Sought is a crystal among 11 crystals that contain arsenic whose estimated Vickers hardness lies within 0.1 GPa of 6.3 GPa. Calculations use PET-MAD-S 1.6 in UPET, one candidate after another.

The bulk modulus of each candidate is known from earlier calculations:

| candidate | structure | bulk modulus (GPa) |
|---|---|---|
| In2AsP | R3m | 60.2 |
| Al4Sb3As | R3m | 54.4 |
| Al5Ga2As5P2 | R3m | 70.4 |
| Al2AsP | R3m | 72.9 |
| Ga2AsP | R3m | 69.7 |
| In4AsPN2 | P-42m | 88.5 |
| Ga6Sb3As2P | Pm | 57.4 |
| Al4AsP3 | Pmm2 | 76.2 |
| AlIn4Sb2As3 | Cm | 52.0 |
| Al2InAsP2 | Cm | 69.5 |
| Ga3SbAs2 | I-4m2 | 58.2 |

Since earlier results for crystals that contain arsenic mostly pair a higher bulk modulus with a higher estimated Vickers hardness, this trend directs the search.

Starting with Ga3SbAs2, the result is 5.6 GPa. Since the value is too low, the search moves to a higher bulk modulus. The choice is Al2InAsP2 (69.5 GPa), which gives 5.8 GPa. To bring the value up, Al4AsP3 is taken next, since its bulk modulus is higher (76.2 GPa). The result is 6.9 GPa. The straight line through the last two points meets the target at a bulk modulus near 72.5 GPa. The candidate closest to this is Al2AsP (72.9 GPa): 6.5 GPa. A straight line through the last two results puts the target at a bulk modulus of about 71.2 GPa. Of the crystals left, Al5Ga2As5P2 comes nearest (70.4 GPa) and gives 6.3 GPa. Here the crystal meets the target of 6.3 GPa, and no further candidates need checking.